The aim is to find the strain along [0001] under uniaxial stress at which the volume per atom of GaIn4As4P (R3m) comes to 27.495 Å³, within 0.040 Å³, using PET-OMat-S calculations in UPET. The accessible settings are limited to -2.4, -1.2, 0, +1.2 and +2.4 %, and no intermediate values can be run.

A first run at 0 % yields 27.834 Å³.
At this stage the value is too high. Given that stretching a crystal usually gives it more volume, -2.4 % is the setting to try next, and it gives 27.479 Å³.
This meets the target of 27.495 Å³ within the tolerance, and no further runs are needed after two runs.